The question addressed here is which of 14 sheets that contain selenium has a minimum direct gap of 1.025 eV, within 0.060 eV. The minimum direct gap is calculated with PBE+D3(BJ) in the unnamed plane-wave code for one candidate at a time. The mean nearest-neighbour distance of each candidate, known from earlier calculations, is listed in the following table.

| candidate | form | mean nearest-neighbour distance (Å) |
|---|---|---|
| In6Te2Se3S | 2 layers | 2.657 |
| Ga3In3TeSe5 | single layer | 2.540 |
| GeAsSe | single layer | 2.409 |
| Bi3SbTe5Se | 3 layers | 3.003 |
| InSe | turned 180°, Se over a hollow | 2.662 |
| GeSnSe2S2 | 2 layers | 2.525 |
| Bi4SeS5 | 3 layers | 2.785 |
| GaInSe2 | turned 180°, Se over Ga | 2.571 |
| HfSeS | single layer | 2.588 |
| WSeS | parallel, S over W | 2.453 |
| Ge2SnSe3S3 | 2 layers | 2.507 |
| ScSbTeSe2 | single layer | 2.803 |
| As2Se3 | single layer | 2.525 |
| Hf2Se3S | 3 layers | 2.613 |

For sheets that contain selenium, earlier results indicate that a larger mean nearest-neighbour distance mostly comes with a smaller minimum direct gap. This relation is used to direct the search.

The search opens with Ga3In3TeSe5, for which the minimum direct gap comes to 1.785 eV. Since this is too high, a crystal with a larger mean nearest-neighbour distance is taken next: ScSbTeSe2, with a mean nearest-neighbour distance of 2.803 Å, which gives 0.610 eV. Drawing a straight line through the two most recent results places the target near a mean nearest-neighbour distance of 2.710 Å, so InSe, the closest of those left at 2.662 Å, is calculated next and yields 1.058 eV. It follows that this is the crystal being looked for, found after three runs.